### Selecting one of the crystals of space group Pm that contain arsenic by its bulk modulus

The question here is which of 13 crystals of space group Pm that contain arsenic has a bulk modulus of 58.3 GPa, to within 0.7 GPa. I calculated the bulk modulus of the candidates one after another with PET-OMAD-S, using UPET.

Table 1 lists the mean nearest-neighbour distance of each candidate, taken from earlier calculations.

```
candidate       mean nearest-neighbour distance (Å)
Al2GaInSb2As2                                 2.535
Ga5InAs4P2                                    2.416
GaAl3As4                                      2.455
Al3GaSbAs2P                                   2.439
Ga2In4AsP5                                    2.450
Al5SbAsP3                                     2.405
Al2Ga2InAs3P2                                 2.416
Al3In3Sb5As                                   2.653
B12BiSb2As3P6                                 2.026
Al3Ga3Sb2As4                                  2.487
Al4AsP3                                       2.337
Al3Ga3Sb2As2P2                                2.440
Al2Ga6Sb2AsP5                                 2.395
```

Among crystals of space group Pm that contain arsenic, a larger mean nearest-neighbour distance has in earlier calculations mostly gone together with a lower bulk modulus, and I relied on this to choose the next candidate.

1. The first candidate was Al3Ga3Sb2As2P2, for which I obtained a bulk modulus of 61.5 GPa.
2. With the result too high, I selected GaAl3As4, which has a larger mean nearest-neighbour distance of 2.455 Å. It yielded 68.7 GPa.
3. The calculation for GaAl3As4 departs from the rule of thumb, moving away from the target. Other factors besides the mean nearest-neighbour distance evidently play a role. I proceeded with the search. Since the result is above the target, the next candidate was Al2GaInSb2As2, with a larger mean nearest-neighbour distance of 2.535 Å. This gave 54.4 GPa.
4. Drawing a straight line through the two most recent points, I expect the target at a mean nearest-neighbour distance of roughly 2.513 Å. I therefore calculated Al3Ga3Sb2As4, whose mean nearest-neighbour distance of 2.487 Å is the closest left, and obtained 58.5 GPa.

This matches the target of 58.3 GPa within the tolerance, so the search ended here after four runs.